The aim is to find the pressure that gives Tl3SbCl6 (Fm-3m) a mean nearest-neighbour distance of 2.8445 Å, to within 0.0100 Å. Runs with PET-OMat-S in UPET settle the question. Runs are available only at the following settings: 0, 1.5, 3 and 6 GPa.

The first calculation is done at 0 GPa and comes out at 2.9604 Å. So far the result is too high. It is known that pressure usually brings the atoms closer together, which points the search toward 1.5 GPa. That run gives 2.9109 Å. Drawing a straight line through the last two results puts the target near 3.5 GPa. The closest setting on offer is 3 GPa, and it gives 2.8717 Å. Going the same way a bit further, the run at 6 GPa gives 2.8109 Å. Here the search runs out of settings. The result for 3 GPa and the result for 6 GPa sit on either side of 2.8445 Å, but neither is within the tolerance. Of the two, 3 GPa comes closest with 2.8717 Å. Joining the two results with a straight line reaches 2.8445 Å near 4.3 GPa.